## Finding the thickness of a film with (110) faces at which AlP (zinc blende) has the desired electron affinity

This search concerns AlP (zinc blende): which thickness of a film with (110) faces brings its electron affinity to 4.511 eV, within 0.030 eV? Each run is a calculation with PBE in VASP 6.6.1. The runs are restricted to the settings 5.8, 9.7, 13.6 and 17.5 Å. Intermediate values cannot be computed.

A first run is made at 9.7 Å. It gives 4.665 eV. Since the result lies above the target and the direction is not yet known, a second run is made at 5.8 Å, giving 5.140 eV. Since the last step went in the wrong direction, 13.6 Å is tried next. The result is 4.617 eV. The direction was correct but the distance insufficient, so 17.5 Å is tried next. It yields 4.518 eV. The target is 4.511 eV, and this result falls within the tolerance. The search ends after four runs.